At which share of N replaced by C does the lattice parameter a of Mg4VN4 (P-43m) come to 4.8252 Å, within 0.0009 Å? Runs with PET-OMat-S in UPET were made to find out. Runs were possible only at the following settings: 0, 6.25, 12.5 and 25 %.

At 25 %, the first run gave 4.8446 Å.

After the first run at an extreme setting gave a value that was too high, the search was limited to settings on one side. The result for 12.5 % was 4.8268 Å.

The right way, but not far enough: a run at 6.25 %, further along, gave 4.8223 Å.

No setting met the tolerance. The target of 4.8252 Å lay between the results for the neighbouring settings 6.25 % and 12.5 %, but neither was close enough. The closer of the two was 12.5 %, with 4.8268 Å. A straight line between the two results reached the target at about 10.3 %.